Finding the shear strain between [100] and [001] that gives TiTa2NbC4 (Cmmm) the wanted mean nearest-neighbour distance

We look for the shear strain between [100] and [001] that gives TiTa2NbC4 (Cmmm) a mean nearest-neighbour distance of 2.15 Å, within 0.01 Å. Each run is a PBEsol calculation in VASP. You can run the calculation at 0, +2.25, +4.5 and +6.75 %, but at no other setting.

We start at 0 %. The result is 2.19 Å. The first setting was at the edge of the range. Its result is too high. The remaining settings all lie on one side of it. Next comes +2.25 %, which gives 2.18 Å. The result moved toward the target but did not reach it. So we go on to +4.5 % and get 2.15 Å. That meets the target of 2.15 Å. No more runs are needed.

The following table gives each run from the steps above, in the order they were made.

| strain (%) | mean nearest-neighbour distance (Å) |
|---|---|
| 0 | 2.19 |
| 2.25 | 2.18 |
| 4.5 | 2.15 |